# Searching crystals with the wurtzite structure for a given density

Which of these 9 crystals with the wurtzite structure reaches a density of 5.4 g/cm³, to within 0.1 g/cm³? Candidates were calculated one by one, SevenNet-l3i5 in SevenNet.

The table lists the candidates and their mean atomic mass, which is known in advance.

```
candidate  mean atomic mass (u)
AlN                       20.49
LiCl                      21.20
GaSb                      95.74
MgTe                      75.95
NbN                       53.46
BN                        12.41
CuCl                      49.50
InN                       64.41
BeTe                      68.31
```

In crystals with the wurtzite structure, the mean atomic mass and density have mostly moved together in earlier results: a higher mean atomic mass, a higher density. That is used to pick the next candidate. Starting with MgTe, the density comes out as 3.7 g/cm³. Below target, so the next candidate has a higher mean atomic mass: GaSb at 95.74 u. It gives 5.3 g/cm³. This crystal meets the target within the tolerance. Total: two runs.